Using VASP 6.6.1 with vdW-DF-cx, we calculate the density of 13 crystals of the CsCl type, one at a time, looking for a value of 8.08 g/cm³ within 0.20 g/cm³. The table below lists the mean atomic mass of each candidate, which is already known.

| candidate | mean atomic mass (u) |
|---|---|
| TiCu | 55.71 |
| SiSn | 73.40 |
| MnAl | 40.96 |
| ZrRu | 96.15 |
| AlRu | 64.03 |
| NiMo | 77.32 |
| GaRu | 85.40 |
| FeNi | 57.27 |
| TaRu | 141.01 |
| InMo | 105.38 |
| FeMo | 75.90 |
| NbMo | 94.43 |
| TiCo | 53.40 |

For crystals of the CsCl type, previous calculations suggest that the mean atomic mass and the density tend to rise together. We choose the next candidate on that basis.

1. For FeMo, the first candidate, the calculated density is 9.60 g/cm³.
2. This is too high, so the next candidate should have a lower mean atomic mass: TiCu, with 55.71 u. It gives 6.53 g/cm³.
3. A linear estimate from the last two results suggests a mean atomic mass of about 65.90 u. Among those left, AlRu is nearest, with 64.03 u. Its result is 8.01 g/cm³.

This crystal meets the requirement, so no further candidates need to be checked.